NiPt3Si3Ge (Pm): mean nearest-neighbour distance as a function of biaxial strain in the (010) plane

This entry seeks the biaxial strain in the (010) plane at which NiPt3Si3Ge (Pm) has a mean nearest-neighbour distance of 2.421 Å. A deviation of 0.001 Å is accepted. The runs use PBE in VASP 6.6.1. Only the settings -3.6, -2.4, -1.2 and 0 % are available for runs.

At −1.2 % the result is 2.414 Å. The result up to now is too low. The relevant fact is that stretching a crystal usually moves its atoms apart. This points toward 0 %. At 0 % the value is 2.421 Å. This is close enough to the target. No further runs are needed.